At which strain along [001] under uniaxial stress does the uniaxial stress of Fe3O4 (Fd-3m) reach 1.4 GPa, within 0.3 GPa? Calculations with PBEsol in VASP 6.6.1 can answer this. Runs were possible at a fixed set of settings only. These were -2, -1, +1 and +2 %.

The first run is at -2 %. It gives -2.6 GPa. The search tries +1 % next and gets 1.4 GPa. The reason for this choice is simple. The value was too low, and more stretching needs more tensile stress. This is close enough to the target of 1.4 GPa. The search stops after two runs.